## Finding the biaxial strain in the (0001) plane that gives WN (WC type) a chosen density

For WN (WC type), the density depends on the biaxial strain in the (0001) plane. The search seeks a density of 15.470 g/cm³, within 0.020 g/cm³. The calculations use the chgnet package with CHGNet 0.3.0. Runs can be made at 0, +1, +2 and +3 % only.

The first run is made at +2 %. The result is 15.592 g/cm³.

The last result was too high. In general, stretching a crystal usually lowers its density. This led to +3 % as the next setting, with a result of 15.459 g/cm³.

The result lies within the tolerance. No further runs were needed.